The task was to find the thickness of a film with (110) faces at which the minimum direct gap of KCl (CsCl type) reached 4.247 eV, within 0.006 eV. This was determined with PBE+D4 calculations in VASP 6.6.1. The geometries used were taken from prior relaxations with PBE. No runs could be made outside the settings 8.1, 10.8, 13.6 and 16.3 Å.

The first run, at 8.1 Å, gave 4.132 eV. The initial setting was at one end of the range, and the result was too low. All remaining candidates lay on one side of it. The next run used 13.6 Å and gave 4.233 eV.

The change was in the right direction but too small. A run further on, at 16.3 Å, gave 4.249 eV. This was within the tolerance, and the search ended after three runs.